This search concerned the share of Al replaced by Ga needed for LiAlO2 (P3m1) to reach a mean nearest-neighbour distance of 1.795 Å, within 0.004 Å. The mean nearest-neighbour distance was calculated with PBE, using VASP. Runs could be performed only at 0, 33.3, 66.7 and 100 %.

At 66.7 %, the first run gave 1.811 Å. Too high a value had been obtained, and with only one run the direction was unclear. At 100 %, the second run gave 1.857 Å.

Reversing the direction of the last step, a run at 0 % gave 1.783 Å. The runs at 0 % and 66.7 % lay on either side of the target, so 33.3 % was tried next. The result was 1.796 Å. The search was therefore finished, having reached 1.795 Å within the tolerance.